Finding the biaxial strain in the (001) plane that gives GaIn3P4 (Cm) a wanted minimum direct gap

At what biaxial strain in the (001) plane does GaIn3P4 (Cm) have a minimum direct gap of 0.369 eV, to within 0.008 eV? I find out with calculations in VASP, using PBE. Only the settings -1.5, -0.75, 0, +0.75 and +1.5 % are open to calculation.

The run at −1.5 % comes first and gives 0.525 eV. I began at an extreme setting, and the value came out too high. That leaves the settings on a single side, and of these I take 0 % next. The result is 0.488 eV. The change was in the right direction but too small, so I take +1.5 % next and obtain 0.364 eV. This result lies close enough to 0.369 eV, and the search ends after three runs. By interpolating between the runs I estimate that exactly 0.369 eV is reached at about +1.440 %.